This section records a search among 11 crystals that contain scandium for one with an isotopically pure lattice thermal conductivity at 300 K of 6.0 W/(m K), within 0.3 W/(m K). Each candidate was calculated in turn with PET-OMAD-S+D3(BJ) in UPET 0.3.1. I start from the Debye temperatures obtained in earlier calculations, which the table below gives for each candidate.

| candidate | structure | elastic Debye temperature (K) |
|---|---|---|
| Sc2Al3InN6 | P-3m1 | 839.4 |
| Sc2GaIn2N5 | R3m | 573.4 |
| YSc2In2N5 | R3m | 593.0 |
| Sc2AlInN4 | C2/m | 730.1 |
| Sc2AlIn2N5 | R3m | 644.6 |
| Y2ScGaN4 | R3m | 556.9 |
| YSc2InN4 | C2/m | 644.0 |
| ScAl2GaN4 | R3m | 900.6 |
| Sc2Ga3InN6 | P-3m1 | 625.1 |
| ScInN2 | I4_1/amd | 610.0 |
| Y3Sc2InN6 | P-3m1 | 626.3 |

Among crystals that contain scandium, earlier results show that those with a higher Debye temperature mostly have a higher isotopically pure lattice thermal conductivity at 300 K. I used this to guide the choice.

My first calculation was for ScInN2. The result is 10.9 W/(m K).

Too high, so I looked for a lower Debye temperature and took Y2ScGaN4 (556.9 K). The result is 6.0 W/(m K).

So this is the crystal that the search was meant to find, reached after two runs.